Which of 13 crystals of four elements has a formation energy of -3.2515 eV/atom, within 0.1000 eV/atom? To answer this, LDA calculations are run in GPAW 26.7.0 on one candidate after another. The volume per atom of each candidate, known from earlier calculations, is listed in the table below.

\begin{tabular}{lrr}
\hline
candidate & structure & volume per atom (Å³) \\
\hline
MgHg2AsP & P3m1 & 20.756 \\
K2WGeF12 & Cmmm & 14.744 \\
AlGa4In3As8 & Pm & 24.055 \\
CoPtSiGe & Pmn2\_1 & 13.562 \\
Sc6InSnB2 & Fm-3m & 18.990 \\
TiSnPb2O6 & I4/m & 12.330 \\
CdHgTeS & P3m1 & 28.452 \\
CuSiAsS & R3m & 18.317 \\
MgPbSeS & R3m & 22.190 \\
Sr2HfGeO6 & Fm-3m & 11.971 \\
LaLuAl2O6 & I-42m & 10.105 \\
Zn3BiAs2P & P-6m2 & 25.294 \\
ZrGe2SnO6 & P4/mmm & 12.813 \\
\hline
\end{tabular}

Among crystals of four elements, earlier results show that those with a larger volume per atom mostly also have a higher formation energy. This trend guided the choice of candidates.

1. The search begins with Sc6InSnB2, for which the calculation gives -0.5460 eV/atom.
2. This is too high, so a crystal with a smaller volume per atom is tried next: LaLuAl2O6, whose volume per atom is 10.105 Å³. It gives -3.6333 eV/atom.
3. A linear estimate from the two most recent results places the target near a volume per atom of 11.204 Å³. Among the crystals left, Sr2HfGeO6, with 11.971 Å³, is closest and yields -3.2041 eV/atom.

With this result the search is complete: this crystal is the one that was looked for, and it took three runs to find it.